**Locating the pressure that sets the minimum direct gap of CaS (rock salt)**

We searched for the pressure at which the minimum direct gap of CaS (rock salt) equals 3.14 eV to within 0.01 eV. All runs used PBE as implemented in the unnamed code. Only the settings -2, -1, 0, 0.3, 0.7, 1.5, 5, 7.5 and 10 GPa can be computed.

The first run, at 0 GPa, gave 3.18 eV. Since one run alone gives no direction and the value was too high, a second run followed at 1.5 GPa. It yielded 3.14 eV. This lies within the tolerance of the target value. No further runs are needed.